**Finding the strain along [001] under uniaxial stress that gives SnO2 (rutile) a target transverse strain**

The question here is at which strain along [001] under uniaxial stress the transverse strain of SnO2 (rutile) reaches -1.1 %, within 0.1 %. We answer it with PBEsol calculations in VASP. Runs can be done at -3, -1.5, +1.5 and +3 %, but not at any setting in between or beyond.

The search begins at +1.5 %, with a result of -0.5 %. Physics helps here: a crystal that is stretched in one direction usually shrinks across it. As the current value is too high, we move to +3 %. The result is -1.1 %. That is close enough to the target of -1.1 %, so the search ends after two runs.